Target effective electron mass in crystals of space group Cm

The question is which of 12 crystals of space group Cm has an effective electron mass of 1.386 mₑ, within 0.100 mₑ. The effective electron mass is calculated with r2SCAN+rVV10 in the unnamed code, one candidate after the other.

For each candidate, the band gap is known from earlier calculations. The table shows these values.

| candidate | band gap (eV) |
|---|---|
| Ta2PtP3F3 | 0.558 |
| TaNbAl2O8 | 3.481 |
| Bi3SbTe5Se | 0.506 |
| La3YO6 | 4.250 |
| Y2HfSiO7 | 5.137 |
| Sc2SiGeO7 | 5.069 |
| ZnBe3TeSe2S | 2.104 |
| Y2ZrSiO7 | 5.108 |
| Al3B4N7 | 3.384 |
| Ge4TeSe2S | 0.994 |
| AlGa3PN3 | 0.397 |
| Y2TiSiO7 | 4.856 |

Earlier results for crystals of space group Cm show that those with a larger band gap mostly have a larger effective electron mass. This guides the choice. We start with ZnBe3TeSe2S. It gives 0.320 mₑ. This is too low. So a crystal with a larger band gap is next: La3YO6, with 4.250 eV. It gives 1.228 mₑ. The last two results give a linear estimate: a band gap of about 4.623 eV. Of the candidates left, Y2TiSiO7 is closest, at 4.856 eV. It gives 2.974 mₑ. The search ends without a match. Based on the results so far and the search rule, the wanted crystal should have a band gap between 4.250 eV and 4.856 eV. No untried candidate has a band gap in that range. The closest result was for La3YO6, with 1.228 mₑ.